The film height of Al2SeS (single layer) is to reach 4.776 Å, within 0.005 Å, by a suitable choice of biaxial strain in its plane. Calculations with PBE+D3 in VASP find it. Runs are possible only at -1.5, -0.75, 0, +0.75 and +1.5 %.

Run 1, at 0 %, gives 4.804 Å. The value is above the target, but one point gives no direction. A second run at -1.5 % gives 4.858 Å. A straight line through the last two runs reaches the target at about +0.78 %. The nearest available setting is +0.75 %, which gives 4.777 Å. The result meets the target 4.776 Å within the tolerance, so no further run is needed.